The aim here is to find the pressure that gives SrTiN2 (P4/nmm) a volume per atom of 13.750 Å³, within 0.080 Å³. All runs use PBEsol, in Quantum ESPRESSO. Values can be obtained at 0, 5, 10, 15 and 20 GPa, but not in between.

The first setting is 0 GPa. It gives 14.202 Å³. So far the value is too high. It is known that pressure lowers the volume per atom. The search therefore moves to 10 GPa, which gives 13.286 Å³. A linear estimate from the last two runs puts the target near 4.9 GPa. The closest available setting is 5 GPa, which gives 13.706 Å³. That is within the tolerance, so no further run is needed.